Minimum optical phonon frequency of TiAl (P4/mmm) as a function of biaxial strain in the (100) plane

Task: find the biaxial strain in the (100) plane that brings the minimum optical phonon frequency of TiAl (P4/mmm) to 236.34 cm⁻¹ (tolerance 2.00 cm⁻¹). Method: MACE-MPA-0, program: MACE 0.3.16. Only the following settings are available for calculation: -2.4, -1.2, 0, +1.2 and +2.4 %.

At 0 %, the first run yields 227.31 cm⁻¹.

The value lies below the target. With only one run, the direction is unknown, so +1.2 % is tried next. It yields 216.61 cm⁻¹.

The linear estimate from the last two runs is about -1.0 %. The next run is at the nearest setting, -1.2 %, and gives 237.46 cm⁻¹.

The result lies within the tolerance, and the search stops here, after three runs.